**A crystal with the wanted formation energy among crystals that contain iodine**

The question was which of 12 crystals that contain iodine has a formation energy of -0.841 eV/atom, within 0.050 eV/atom. I calculated the formation energy one candidate at a time with PBE in GPAW 26.7.0.

The table below collects the volume per atom of the candidates from earlier calculations.

```
candidate           volume per atom (Å³)
K2Au2I3Br3 (Fmm2)                  40.21
Rb2SnI3Br3 (Fmm2)                  42.08
Mn2Cd2AsPI2 (P3m1)                 24.65
Cu2HgI4 (I-42m)                    35.30
InI (Cmcm)                         39.02
Cs2SnI3Cl3 (Fmm2)                  42.36
Cu2ICl (R-3m)                      20.65
CaMgAsI (Pmm2)                     37.32
NaAlAsI (Fmmm)                     28.22
Cs2Au2I3Cl3 (Fmm2)                 39.31
SrI2 (Pnma)                        44.91
K2AlAuI6 (P4/mmm)                  39.53
```

To choose, I relied on what earlier results show for crystals that contain iodine: where the volume per atom is larger, the formation energy is mostly lower.

I started with SrI2, which gave -1.861 eV/atom.

To bring the value up, I chose NaAlAsI, with a smaller volume per atom of 28.22 Å³, and it gave -0.504 eV/atom.

With the result too high, Cu2HgI4 came next because of its larger volume per atom (35.30 Å³). It gave -0.357 eV/atom.

With Cu2HgI4, the value went the wrong way despite the rule of thumb. The volume per atom evidently isn't the whole story. To bring the value down, I chose Cs2SnI3Cl3, with a larger volume per atom of 42.36 Å³, and it gave -1.309 eV/atom.

A straight line through the last two results puts the target at a volume per atom of about 38.89 Å³. Of the candidates left, InI comes nearest (39.02 Å³), and it gave -0.582 eV/atom.

Drawing a straight line through the last two points suggests a volume per atom of roughly 40.21 Å³. The closest remaining candidate is K2Au2I3Br3, at 40.21 Å³, which gave -0.837 eV/atom.

That puts it within the tolerance, so I stopped the search with this crystal.